### Tuning the density of LaOs4As12 (Im-3) by strain along [111] under uniaxial stress

For LaOs4As12 (Im-3), we look for the strain along [111] under uniaxial stress that gives a density of 9.681 g/cm³ within 0.005 g/cm³, using PBEsol calculations in VASP. The setup permits runs at -2.4, -1.6, -0.8 and 0 %. No intermediate or further settings enter the calculation.

The first run, at 0 %, gives 9.582 g/cm³.

The current value is too low. Since stretching a crystal usually lowers its density, the search moves to -1.6 %, which gives 9.649 g/cm³.

A linear estimate from the last two runs places the target near -2.36 %. We run at -2.4 %, the closest setting available, and obtain 9.682 g/cm³.

This is close enough to the target of 9.681 g/cm³, and the protocol ends after three runs.